The biaxial strain in the (001) plane at which Al2AsPO8 (I-4) attains a given band gap

For Al2AsPO8 (I-4), the aim is a band gap of 4.620 eV, within 0.007 eV, by adjusting the biaxial strain in the (001) plane. Each run is calculated with PBEsol in VASP. No settings other than -1.2, 0, +1.2 and +2.4 % were accessible to the calculations.

The first run, at +1.2 %, gives 4.632 eV.

The value is too high, but one run cannot show the direction. A second run at 0 % gives 4.662 eV.

Since the last step went the wrong way, the search turns to +2.4 %, which gives 4.597 eV.

Neither +1.2 % nor +2.4 %, adjacent among the available settings, gives a result within the tolerance, although the target of 4.620 eV lies between them. The better of the two is +1.2 %, with 4.632 eV. A straight line through both results meets the target at roughly +1.6 %.

Each run described above appears in the table below, in the order carried out.

```
strain (%),band gap (eV)
1.2,4.632
0,4.662
2.4,4.597
```